There are 12 crystals of 5 elements to choose from. We want one whose shear modulus is 48 GPa, within 1 GPa, and we calculate one candidate at a time with PET-MAD-S 1.6 in UPET. For every candidate, the mean nearest-neighbour distance is already known from earlier calculations. Here they are.

| candidate | structure | mean nearest-neighbour distance (Å) |
|---|---|---|
| Mg2Ge2SeC2S | Fmm2 | 2.125 |
| Cs3KAg2BiSb | Pm | 3.266 |
| Mg2Zn2TeSeS2 | Pm | 2.448 |
| Zn3CdHgPbSe6 | Cm | 2.533 |
| AlGa2InBi2As2 | Pm | 2.552 |
| Y2ScAlGa4N8 | P3m1 | 1.985 |
| Al5GaIn2As5N3 | Pm | 2.130 |
| Al3GaSbAs2P | Amm2 | 2.448 |
| AlInCu2SeS3 | P1 | 2.322 |
| AlGaInAsP2 | Pmm2 | 2.414 |
| Sn2Pb4TeSe2S3 | Cm | 2.860 |
| Ba2MgInSiGe | Cm | 2.969 |

For crystals of 5 elements, earlier results suggest a pattern. Where the mean nearest-neighbour distance is larger, the shear modulus is mostly lower. We let this guide the search.

Our first calculation is for AlGaInAsP2. The shear modulus is 39 GPa. The result falls short of the target. So we look for a smaller mean nearest-neighbour distance and take Al5GaIn2As5N3, with 2.130 Å. Its result is 48 GPa. That value is near enough to the target, and we stop here with this crystal.